We search 11 crystals with the half-Heusler structure for a Debye temperature of 378.66 K, with a tolerance of 10.00 K. Candidates are calculated one by one using LDA in GPAW.

Each candidate's mean atomic mass is already available. The table lists it.

```
candidate	mean atomic mass (u)
TiRhAs	75.2
LuPdSb	134.4
ScRhSe	75.6
TaFeSb	119.5
ScNiSb	75.1
ScPdSb	91.0
TiAlAu	90.6
YCdPb	136.2
ScPtSb	120.6
TiNiSi	44.9
LiAlSi	20.7
```

For crystals with the half-Heusler structure, earlier results link a higher mean atomic mass to a lower Debye temperature in most cases. The choice of candidates follows this rule. Starting with LuPdSb, we get 270.45 K. This is too low, so the next candidate has a lower mean atomic mass: TaFeSb, with 119.5 u. It gives 378.17 K. The search ends with this crystal, which meets the target after two runs.